To find which of 11 crystals that contain cadmium reaches a volume per atom of 15.0 Å³ within 0.8 Å³, the candidates are calculated one by one with rSCAN in GPAW.

Already known for all candidates, the mean atomic mass is collected in the table below.

| candidate | structure | mean atomic mass (u) |
|---|---|---|
| CdSe | NiAs type | 95.7 |
| CdPbTe2 | P3m1 | 143.7 |
| MgCdNF | P3m1 | 42.4 |
| CdO | zinc blende | 64.2 |
| CdHgS2 | P3m1 | 94.3 |
| CdTe | zinc blende | 120.0 |
| Cd2Pt | antifluorite | 140.0 |
| Zn2CdHg3O6 | P3m1 | 78.4 |
| Cd2TeSe | P-4m2 | 107.8 |
| RbCdF3 | cubic perovskite | 51.0 |
| CdPd | CsCl type | 109.4 |

The choice of the next candidate draws on earlier results for crystals that contain cadmium: there, a higher mean atomic mass mostly accompanies a larger volume per atom.

The first candidate is RbCdF3, with a volume per atom of 17.1 Å³. The result is too high, so the next candidate should have a lower mean atomic mass: MgCdNF, at 42.4 u, which gives 15.1 Å³. Here the tolerance is met, and this crystal is the one that was looked for.